KNaPt4Se3S3 (Cm): reaching a target minimum direct gap by varying the biaxial strain in the (001) plane

Target: a minimum direct gap of 0.98 eV for KNaPt4Se3S3 (Cm), within 0.01 eV. The biaxial strain in the (001) plane is varied. Runs use PW91 in SIESTA. Geometries were not relaxed here. They were taken from a relaxation with PBE. Runs are available only at -1.6, -0.8, 0, +0.8 and +1.6 %.

First run: 0 %, giving 1.01 eV. The value is above the target. With one run the direction is not known, so the second run is at −1.6 %. Result: 1.07 eV.

The last two runs, joined by a straight line, point to about +0.80 %. The closest available setting is +0.8 %, which gives 0.98 eV. This meets the target of 0.98 eV. No further runs.